Screening crystals of four elements for a given Young's modulus

The Young's modulus of 10 crystals of four elements is calculated one candidate after another with PBEsol in the unnamed plane-wave code, until one is within 9.00 GPa of 104.34 GPa. Earlier calculations provide the mean nearest-neighbour distance for all candidates, as listed below.

| candidate | mean nearest-neighbour distance (Å) |
|---|---|
| Pb6Te2Se3S (P3m1) | 3.07 |
| Cs2CuAuO2 (C2/m) | 2.24 |
| ZrTi3Co4Sb4 (P-43m) | 2.53 |
| In2SiGeO7 (Cm) | 1.76 |
| ScGa2InO6 (P-3m1) | 1.98 |
| Rb2Au2IBr5 (P1) | 2.69 |
| Ca6AuSiN2 (Fm-3m) | 2.58 |
| Zr3Mo3C2N4 (P-3m1) | 2.23 |
| GaAgTeSe (I2_12_12_1) | 2.54 |
| Nb4AlSiN2 (P-6m2) | 2.32 |

The choice was guided by earlier results for crystals of four elements, in which a larger mean nearest-neighbour distance mostly comes with a lower Young's modulus. The search begins with Zr3Mo3C2N4, which gives 267.47 GPa. The result is too high, so a crystal with a larger mean nearest-neighbour distance is chosen next: Rb2Au2IBr5, with 2.69 Å. It gives 13.35 GPa. A straight line through the last two results puts the target at a mean nearest-neighbour distance of about 2.53 Å. Of the candidates left, ZrTi3Co4Sb4 comes nearest, with 2.53 Å, and it gives 209.32 GPa. From the last two results, a linear estimate gives roughly 2.62 Å for the mean nearest-neighbour distance. The candidate left that comes nearest is Ca6AuSiN2 (2.58 Å). It gives 99.49 GPa. This crystal is therefore the one that was looked for.